The target is a mean nearest-neighbour distance of 1.7669 Å for Mg2As2O7 (C2/m), within 0.0005 Å. To find the biaxial strain in the (010) plane that gives it, runs with PBE in the unnamed plane-wave code were made. Runs are restricted to -3, -1.5, 0, +1.5 and +3 %, and no intermediate settings can be computed.

The search begins at 0 %, which gives 1.7683 Å. So far the value is too high. Since stretching a crystal usually moves its atoms apart, the next setting lies on the side that corrects this, and -1.5 % gives 1.7657 Å. No setting reaches the target. The results for the neighbouring settings -1.5 % and 0 % lie on either side of 1.7669 Å, but neither is within the tolerance. Closest is -1.5 %, at 1.7657 Å. A straight line between the two results crosses 1.7669 Å at about -0.8 %.